This memo tracks a search through 13 crystals of space group P4/mmm that contain platinum for a degree of spin polarisation near the Fermi level of 62.9 %, within 3.0 %. Each candidate is run separately with PBEsol in Quantum ESPRESSO.

Earlier calculations give the following volume per atom for each candidate.

| candidate | volume per atom (Å³) |
|---|---|
| CoPtW6 | 14.9 |
| Fe2Ni5Pt | 11.3 |
| Fe2PdPt | 13.3 |
| La2VPtO6 | 12.4 |
| ZnNiPt2 | 13.3 |
| AlNi6Pt | 11.3 |
| FePt | 13.4 |
| CoPt | 12.9 |
| Fe3Co2Pt | 11.8 |
| FeNi6Pt | 11.1 |
| Co2Ni5Pt | 11.1 |
| FePd6Pt | 14.3 |
| Mn2Co5Pt | 10.8 |

Earlier work on crystals of space group P4/mmm that contain platinum gives a useful rule of thumb: larger volume per atom, mostly lower degree of spin polarisation near the Fermi level. That is what steers the next pick.

For the first candidate, FePt, the degree of spin polarisation near the Fermi level is 37.5 %. The result is below target, so a smaller volume per atom is called for. La2VPtO6 has 12.4 Å³ and comes out at 72.1 %. Linear estimate from the last two results: a volume per atom of about 12.7 Å³. Among the candidates left, CoPt is closest (12.9 Å³) and gives 63.9 %. That matches the target of 62.9 %, and the search ends with this crystal.